Progress report: searching crystals that contain vanadium for a given formation energy

The question is which of 9 crystals that contain vanadium has a formation energy of -1.062 eV/atom, within 0.050 eV/atom. I answer it by calculating the candidates one after another with PBEsol in the unnamed plane-wave code. For every candidate I already have the mean atomic mass, given in this table.

```
candidate,structure,mean atomic mass (u)
Nb2V2CN3,Imm2,43
VNiAg,Imm2,73
Hf2VCN2,P3m1,75
TiVSi3Ge,C222,43
TaVCO,P-6m2,65
V4InAuSe8,F-43m,82
NaVSO2,P4/mmm,28
V3Ge,Pm-3n,56
V2O5,Cmmm,26
```

Earlier results for crystals that contain vanadium indicate that the formation energy tends to be higher when the mean atomic mass is higher, so I chose candidates with this in mind.

First I calculated V4InAuSe8, and the formation energy is -0.538 eV/atom.

Since the result is too high, I moved to TaVCO, whose mean atomic mass is lower at 65 u. The result is -0.873 eV/atom.

From a linear estimate over the last two runs, the mean atomic mass should be about 55 u. The closest remaining candidate is V3Ge at 56 u, which gives -0.389 eV/atom.

Against the rule of thumb, V3Ge took the result further from the target. The mean atomic mass is clearly not the only factor, and the search goes on. Since the result is too high, I moved to Nb2V2CN3, whose mean atomic mass is lower at 43 u. The result is -1.034 eV/atom.

With this result, I have found the crystal I was looking for, after four runs.